**Which of the crystals of four elements has the wanted density?**

The question here is which of 14 crystals of four elements reaches a density of 6.502 g/cm³, give or take 0.200 g/cm³. We calculated the density one candidate at a time, using rev-vdW-DF2 in VASP.

The known mean atomic mass values of the candidates are these:

\begin{tabular}{lr}
\hline
candidate & mean atomic mass (u) \\
\hline
Ga4In4Se7S (Pm) & 82.7 \\
YbGePCl (R3m) & 78.0 \\
Li2MgCdF6 (P4/mmm) & 26.5 \\
NbReW2Se8 (Pmm2) & 106.5 \\
Sn2Te5SeC (P3m1) & 107.4 \\
HfPbSO2 (P4/mmm) & 89.9 \\
TiPbSO2 (Pmm2) & 63.8 \\
TiN2O6F2 (P-3m1) & 19.1 \\
LaGe2SbTe5 (P3m1) & 116.0 \\
Mn2SeI2O (Pmm2) & 76.4 \\
ZnPbBiBr (P-6m2) & 140.4 \\
K4BiSbO5 (Amm2) & 51.6 \\
HgAsI2N (Amm2) & 108.7 \\
GaBiTeSe2 (P3m1) & 112.8 \\
\hline
\end{tabular}

Earlier results for crystals of four elements show that those with a higher mean atomic mass mostly have a higher density. We used this to guide which candidate to try.

The first candidate is ZnPbBiBr, and its density comes out as 7.868 g/cm³. Since this is too high, the next candidate should have a lower mean atomic mass. We chose GaBiTeSe2 (112.8 u) and got 6.923 g/cm³. Following a straight line through the last two points, the target should be at a mean atomic mass of roughly 100.5 u. NbReW2Se8 (106.5 u) is the closest remaining candidate, and it gives 8.535 g/cm³. This goes against the rule of thumb: NbReW2Se8 takes us further from the target. Clearly the mean atomic mass does not decide everything, so we continued. Since the value is too high, the next candidate is TiPbSO2, with a lower mean atomic mass of 63.8 u. Its result is 6.473 g/cm³. So this is the crystal we were looking for.